The question is which share of Cl replaced by I brings the mean nearest-neighbour distance of YCl (single layer) to 3.08 Å, within 0.02 Å. It is answered with PBEsol in GPAW. The data set covers 0, 33.3, 66.7, 83.3 and 100 % and no other settings.

Run 1 is at 0 %. The result is 2.74 Å. At the end setting of the first run, the value was too low. So the search can only move one way. 33.3 % comes next, with a result of 2.79 Å. The last step helped, but not enough. Next is 66.7 %. It gives 2.84 Å.

This is closer, but not close enough. We go further, to 83.3 %. The result is 2.96 Å. A linear estimate from the last two runs gives about 100 %. We run at the nearest setting, 100 %, and get 3.08 Å. This matches the target of 3.08 Å within the tolerance. The search stops after five runs.